This search asks which biaxial strain in the (001) plane gives TiSi3C4 (P-4m2) an elastic constant C33 of 345 GPa, to within 5 GPa. Each step is a PBEsol calculation in Quantum ESPRESSO 7.5. Only the settings -2, -1, 0, +1 and +2 % are available for calculation.

The first run, at −1 %, gives 368 GPa. Too high. To find the direction, we add a run at +1 % and obtain 321 GPa. A linear estimate from the last two results points to about 0.0 %. We run the closest setting, 0 %, and get 344 GPa. The value falls inside the tolerance around the target, which ends the search after three runs.

Every run mentioned so far appears in the table below, listed in the order it took place.

| strain (%) | C33 (GPa) |
|---|---|
| −1 | 368 |
| 1 | 321 |
| 0 | 344 |